**Adjusting the thickness of a hydrogen-capped film with (110) faces to reach a wanted electron affinity in SiGe (zinc blende)**

Problem: at which thickness of a hydrogen-capped film with (110) faces does the electron affinity of SiGe (zinc blende) reach 3.39 eV, within 0.04 eV? We answer this with calculations using PBEsol in GPAW 26.7.0. Runs are possible only at the settings 3.9, 7.8, 11.8 and 15.7 Å.

Start with a run at 11.8 Å. This gives 3.57 eV. We are above the target. To find the direction, we make a second run at 15.7 Å. It yields 3.64 eV. The direction was wrong. We switch to the other side and try 3.9 Å. This gives 2.89 eV. The results at 3.9 Å and 11.8 Å bracket the target. The next run is at 7.8 Å, between the two. This gives 3.41 eV. The result agrees with the target 3.39 eV within the tolerance. We stop after four runs.